To identify which of 12 crystals that contain zinc had a band gap of 0.98 eV within 0.05 eV, the candidates were calculated individually with PW91 in GPAW 26.7.0. Structural relaxation had been carried out separately, with PBE, prior to these calculations.

The table below gives the known mean atomic mass of each candidate.

<table>
<tr><th>candidate</th><th>mean atomic mass (u)</th></tr>
<tr><td>Zn4TeSeS2 (Pm)</td><td>66.5</td></tr>
<tr><td>Zn6Te4SeS (C222)</td><td>84.5</td></tr>
<tr><td>ZnCdTeSe (R3m)</td><td>96.1</td></tr>
<tr><td>MgZn3Se2S2 (P3m1)</td><td>55.3</td></tr>
<tr><td>Zn3SO2 (Cmc2_1)</td><td>43.4</td></tr>
<tr><td>Zn3TeO2 (Cmc2_1)</td><td>59.3</td></tr>
<tr><td>Zn3SeS2 (P3m1)</td><td>56.5</td></tr>
<tr><td>ZnSe (zinc blende)</td><td>72.2</td></tr>
<tr><td>K4ZnP2 (R-3m)</td><td>40.5</td></tr>
<tr><td>CdZnS2 (P6_3mc)</td><td>60.5</td></tr>
<tr><td>ZnPbTeS (Pmmn)</td><td>108.1</td></tr>
<tr><td>ZrHfZn2 (P4mm)</td><td>100.1</td></tr>
</table>

In earlier results for crystals that contain zinc, crystals whose mean atomic mass was higher mostly had a smaller band gap. Candidates were chosen with this in mind.

The first calculation, for ZnPbTeS, yielded 0.00 eV.

The value lay below the target, so the search moved to a lower mean atomic mass. For Zn4TeSeS2, with 66.5 u, the calculation gave 0.83 eV.

By a linear estimate from the two latest results, the target corresponds to a mean atomic mass of about 59.0 u. The closest remaining candidate, Zn3TeO2 at 59.3 u, yielded 0.37 eV.

For Zn3TeO2, the result moved in the wrong direction, so the mean atomic mass alone did not determine the outcome. Being too low, the result led to the choice of K4ZnP2, a crystal with a lower mean atomic mass of 40.5 u, which yielded 0.96 eV.

The crystal was therefore the one sought, and the search concluded.